The biaxial strain in the (10-10) plane is adjusted until the strain normal to the plane of HfWN2 (P-6) lies within 0.100 % of 0.652 %. Each run uses r2SCAN as implemented in VASP. Each calculation must use one of the settings -1.6, -0.8, +0.8 and +1.6 %. Settings outside this list are not available.

Starting at +0.8 %, the calculation returns −0.570 %. It is known that a crystal that is stretched in a plane usually gets thinner across it. With the current value too low, this fixes the side on which the next setting lies. The run at −1.6 % gave 1.212 %. The last two runs suggest, by a linear estimate, a setting of about −0.85 %. The closest available one is −0.8 %. It gives 0.592 %. The target was 0.652 %, and this result lies within the tolerance. The search therefore ends.